The goal is a maximum zone-centre phonon frequency without LO shift of 1669 cm⁻¹ for LaC2 (I4/mmm), give or take 2 cm⁻¹. The question is what pressure gets there. We use PET-OMat-S calculations in UPET 0.3.1 to find out. Runs were possible at a fixed set of settings only. These were 0, 4, 8 and 12 GPa.

The search begins at 0 GPa, with a result of 1645 cm⁻¹.
The first run sat at one end of the range of settings, and its value was too low. That leaves only settings on one side. The next run uses 8 GPa. It gives 1670 cm⁻¹.
The target is reached, and the search ends after two runs.